Na (bcc) and pressure: a step-by-step search for a wanted bulk modulus

In this example we want to find the pressure at which the bulk modulus of Na (bcc) comes to 15 GPa, within 1 GPa. We answer this with calculations using PET-OMAD-S in UPET. Only 0, 2, 4, 6 and 8 GPa are available as settings for the runs, and any answer must be chosen from among them.

At 0 GPa, the starting point of the search, the result is 8 GPa. Since the first run sat at the edge of the available settings and its value was too low, all remaining candidates lie on one side. Of these, 2 GPa comes next, and it gives 15 GPa. This is close enough to 15 GPa to count as a match, so no further runs are needed. In total we made two runs.